The question was at which pressure the lattice parameter c of Si9Ge (Cm) comes to 9.272 Å, within 0.009 Å. We answered it with PBEsol calculations in GPAW. Calculations are available only at 0, 1.5, 3 and 6 GPa.

The first run, at 0 GPa, gave 9.457 Å. So far the result is too high. It is known that pressure usually shortens the lattice parameters. The search therefore moves to 3 GPa. There the value is 9.360 Å.

The last two runs define a straight line that meets the target at roughly 5.7 GPa. The nearest setting we could use was 6 GPa, and it gave 9.275 Å. This meets the tolerance. In total, the search required three runs.

A complete record of the runs, in the order in which they were made, is given in the table below.

```
pressure (GPa)  c (Å)
0               9.457
3               9.360
6               9.275
```